The task is to find which of 11 crystals with the rock-salt structure has a maximum zone-centre phonon frequency without LO shift of 208.91 cm⁻¹, within 10.00 cm⁻¹. Single-candidate runs with PBE in VASP are used.

Earlier calculations give the following values of the bulk modulus for the candidates.

| candidate | bulk modulus (GPa) |
|---|---|
| ScAs | 85.8 |
| ScSb | 66.1 |
| ScP | 97.7 |
| CaO | 105.6 |
| CuO | 178.4 |
| ScBi | 58.7 |
| TaC | 326.4 |
| NiH | 197.6 |
| TbN | 143.3 |
| ScN | 199.8 |
| LaO | 126.1 |

For crystals with the rock-salt structure, earlier results indicate that the maximum zone-centre phonon frequency without LO shift is mostly higher when the bulk modulus is higher. This is used to select candidates.

1. The first candidate is TbN. Its maximum zone-centre phonon frequency without LO shift comes out as 249.42 cm⁻¹.
2. The value is above the target. The next candidate, LaO, has a lower bulk modulus (126.1 GPa) and gives 324.54 cm⁻¹.
3. With LaO the result moved away from the target. The dependence on bulk modulus is only approximate, and further candidates are tried. Since the result exceeds the target, the search turns to ScBi, whose bulk modulus is lower, at 58.7 GPa. Its result is 182.61 cm⁻¹.
4. From the last two results, a linear estimate places the target at a bulk modulus of about 71.2 GPa. The candidate nearest to this is ScSb, with a bulk modulus of 66.1 GPa. It gives 207.20 cm⁻¹.

This is within the tolerance of the target, so this crystal is the one sought.